## How the maximum zone-centre phonon frequency without LO shift of SrTi2PbO6 (P4/mmm) depends on biaxial strain in the (001) plane

We want the biaxial strain in the (001) plane at which SrTi2PbO6 (P4/mmm) has a maximum zone-centre phonon frequency without LO shift of 746.29 cm⁻¹, give or take 2.00 cm⁻¹. I used PBEsol in the unnamed code to find it. The runs are limited to 0, +0.75, +1.5 and +2.25 %.

Starting at 0 %, I got 723.12 cm⁻¹.

Since the first run already used a setting at the end of the range, there was nowhere to go but back. Its value had been too low. I moved to +1.5 %. That run gives 744.97 cm⁻¹.

This one is within the tolerance. The search is finished.